Pressure as a handle on the lattice parameter a of TiSiGe (Fdd2)

Here's the question: at which pressure does the lattice parameter a of TiSiGe (Fdd2) reach 4.877 Å, to within 0.003 Å? We answer it with PBE calculations in VASP. Here the choice is fixed in advance: a run is possible at 0, 1.5, 3 and 4.5 GPa and at no other setting.

We start at 0 GPa and get 4.936 Å. We are too high at this point. The physics helps here: pressure usually shortens the lattice parameters. So we move to 3 GPa, and that gives 4.896 Å. Put a straight line through the last two results and it crosses the target around 4.4 GPa. The closest setting on offer is 4.5 GPa, which gives 4.878 Å. That is within the tolerance, so we stop.